# Searching crystals that contain barium for a given mean nearest-neighbour distance

Take 10 crystals that contain barium. We're looking for a mean nearest-neighbour distance of 2.1527 Å, to within 0.0300 Å. We compute one candidate at a time, with PBE in VASP. What we know going in is the mean atomic mass of every candidate:

\begin{tabular}{lr}
\hline
candidate & mean atomic mass (u) \\
\hline
BaSrCaMgSi2O8 (P3m1) & 33.8 \\
BaSnO2 (P4mm) & 72.0 \\
Ba2S3 (I4\_1md) & 74.2 \\
BaNiCuP2 (I-4m2) & 64.3 \\
BaCaZn2Ge2 (P-6m2) & 75.6 \\
BaO2 (I4\_1/amd) & 56.4 \\
Ba3SrI4O2 (Cm) & 103.9 \\
Ba3HfTi2O9 (P-3m1) & 55.3 \\
BaMg2AsP (P4mm) & 58.4 \\
BaAu2O4 (I4\_1/a) & 85.0 \\
\hline
\end{tabular}

In crystals that contain barium, earlier results link the two. A higher mean atomic mass mostly means a larger mean nearest-neighbour distance. We let that steer the choice.

1. Let's begin with BaO2. We get 2.3979 Å.
2. Too high. So next we want a lower mean atomic mass. That's BaSrCaMgSi2O8, at 33.8 u. It gives 1.8529 Å.
3. That's below the target. We go for a higher mean atomic mass: Ba3HfTi2O9, with 55.3 u. Result: 2.1800 Å.

That matches 2.1527 Å. This is the one. It took three runs.